### Tuning the band gap of Ge2SnN4 (Pm) by share of Ge replaced by Si

At what share of Ge replaced by Si does Ge2SnN4 (Pm) attain a band gap of 1.0 eV, to within 0.1 eV? Calculations with PBEsol in GPAW 26.7.0 are used to answer this. Calculations are available only at the following settings: 0, 25, 50, 75 and 100 %.

At 75 %, the initial calculation yields 2.0 eV. The result lies above the target. To establish which way to proceed, the calculation is repeated at 25 %, with the result 1.3 eV. According to a linear estimate based on the last two runs, the target should be met at about 4 %. At 0 %, the nearest setting that can be used, the result is 1.0 eV. This is within the tolerance around the target, and no further runs are needed. The search required three runs in total.